### Matching a wanted effective hole mass within crystals that contain hafnium

LDA calculations in VASP, one candidate at a time, are used to find which of 11 crystals that contain hafnium has an effective hole mass of 0.43 mₑ to within 0.07 mₑ. Each candidate's minimum direct gap is already known from earlier calculations, as listed below.

```
candidate      structure  minimum direct gap (eV)
Zr2HfTiO8           Pmm2                    2.815
SrLa2HfO6         P2_1/c                    4.514
ScHf2NbO8           Cmm2                    2.707
HfSeS               P3m1                    1.403
Hf3SnO8            P-43m                    4.085
Hf2TaIrO8           Cmm2                    0.728
HfTiSn2O6          Fm-3m                    1.719
Li2HfMoO6            R-3                    2.433
HfPtSn      half-Heusler                    1.851
Hf2AgIrSn2           R3m                    1.242
HfPtGe      half-Heusler                    1.445
```

The choice of candidates follows a trend seen earlier for crystals that contain hafnium. Those with a larger minimum direct gap mostly have a larger effective hole mass.

1. Starting with HfPtGe: 0.34 mₑ.
2. Too low. HfTiSn2O6, whose minimum direct gap is 1.719 eV, is larger in minimum direct gap and gives 0.35 mₑ.
3. Drawing a straight line through the last two results gives about 3.911 eV for the minimum direct gap. Of those left, Hf3SnO8 (4.085 eV) is nearest: 1.56 mₑ.
4. A straight line through the last two results puts the target at a minimum direct gap of about 1.875 eV. Nearest remaining: HfPtSn (1.851 eV), which gives 0.41 mₑ.

HfPtSn meets the target with 0.41 mₑ.